### Finding a crystal with a given shear modulus among crystals that contain nitrogen

The question was which of 12 crystals that contain nitrogen reaches a shear modulus of 49.23 GPa within 4.00 GPa, and we answered it by calculating one candidate at a time with PET-OMat-S in UPET. The table below lists the formation energy of each candidate, as known from earlier calculations.

| candidate | formation energy (eV/atom) |
|---|---|
| Ta5MoN6 (P-6m2) | -1.0506 |
| ScAlGa2N4 (Pm) | -0.9902 |
| AlGa2As2N (Pm) | -0.3043 |
| AlCuBrN (R3m) | 0.0251 |
| Sc3InN4 (P4/mmm) | -1.3837 |
| Hf3MoN4 (Imm2) | -1.3896 |
| ZrTaN2 (P-3m1) | -1.1760 |
| Sr6SbPN2 (P4/mmm) | -0.8720 |
| ZrHfTiN3 (Imm2) | -1.7776 |
| Cr4Sn2CN (P-3m1) | -0.0796 |
| HfTaCrN3 (P3m1) | -1.0703 |
| Sc3Ga2N5 (Immm) | -1.1720 |

Since crystals that contain nitrogen with a higher formation energy have mostly shown a lower shear modulus in earlier results, the candidates are chosen with this in mind.

A first calculation for ZrTaN2 yields a shear modulus of 134.30 GPa. Too high, so a higher formation energy was needed next. Cr4Sn2CN, with a formation energy of -0.0796 eV/atom, yields 49.70 GPa. The target, 49.23 GPa, is thus matched within the tolerance, and the search ends with this crystal after two runs.